SrRu2PbO6 (I-42m): the biaxial strain in the (110) plane is sought at which the density equals 8.03 g/cm³ within 0.02 g/cm³. Runs use PBEsol in Quantum ESPRESSO. The available settings are limited to -2, -1, 0, +1 and +2 %.

Run 1 at 0 % yields 8.21 g/cm³. The last result was too high. Given that stretching a crystal usually lowers its density, +2 % is chosen next. It yields 8.02 g/cm³. The result lies within tolerance. Total: two runs. Interpolating between the runs gives about +1.89 % for exactly 8.03 g/cm³.